At what share of F replaced by H does the band gap of BaClF (P4/nmm) come to 4.40 eV (within 0.10 eV)? To find out, we ran PBE calculations in VASP. Runs can only be done at the following settings: 0, 25, 50, 75 and 100 %.

The first result, at 75 %, is 3.77 eV. That is too low, and from one run we cannot tell which way to go, so the second run is at 100 %. It gives 3.49 eV. The last two runs, joined by a straight line, point to about 19 %. So we take 25 %, the closest available setting, which gives 4.34 eV. With that, the result is inside the tolerance and no further runs are needed.

Here are all the runs described above, in the order we did them:

| share replaced (%) | band gap (eV) |
|---|---|
| 75 | 3.77 |
| 100 | 3.49 |
| 25 | 4.34 |